Crystals of four elements screened for a given effective electron mass

The question was which of 11 crystals of four elements would give an effective electron mass of 0.23 mₑ, with a tolerance of 0.01 mₑ. Candidates were calculated one after the other with PBE+rVV10L in VASP 6.6.1. The geometries came from an earlier relaxation with PBE.

The table below gives the band gap for each candidate, taken from calculations made earlier.

```
candidate          band gap (eV)
MgAlInO4 (R3m)              2.41
BaSrHf2O6 (Pmm2)            3.60
CsTlHBr (P4mm)              1.73
Ba2ZrPbO6 (Fm-3m)           1.98
YScGa2N4 (R3m)              0.73
ZrZnCu2S4 (I-4)             1.08
CsTlBrF (P4mm)              2.70
Y6ScInN8 (P2/m)             0.49
TiSnPb2O6 (R3m)             2.48
ScAlGa2N4 (R3m)             1.27
Sc2AlGaO6 (R3)              4.46
```

We used a trend seen in earlier results for crystals of four elements: a larger band gap mostly went with a larger effective electron mass.

The calculation for the first candidate, CsTlHBr, gave 0.38 mₑ. Since the value was too high, the next candidate had a smaller band gap. This was ZrZnCu2S4, with a band gap of 1.08 eV, and it gave 0.65 mₑ. With ZrZnCu2S4, the result moved away from the target although the rule of thumb suggested otherwise, so the band gap was not the only factor at work. The search continued. Because the last result was too high, Y6ScInN8, with a smaller band gap of 0.49 eV, was calculated next and gave 0.23 mₑ. This crystal met the requirement, and no further candidates were checked.